Finding the strain along [1-100] under uniaxial stress that gives AlB5N6 (P-62m) a chosen volume per atom

The task is to find the strain along [1-100] under uniaxial stress at which AlB5N6 (P-62m) has a volume per atom of 9.630 Å³, give or take 0.010 Å³. We use r2SCAN+D3(BJ) in VASP 6.6.1 and try one setting after another. Only -1.5, 0, +1.5 and +3 % are available as settings for the runs, and any answer must be chosen from among them.

We begin with a first run at +1.5 %, which gives 9.559 Å³.

Since the result so far is too low and since stretching a crystal usually gives it more volume, the sensible next step is +3 %. Running it gives 9.635 Å³. The result lies within the tolerance, which means the search is finished. Reaching 9.630 Å³ took two runs.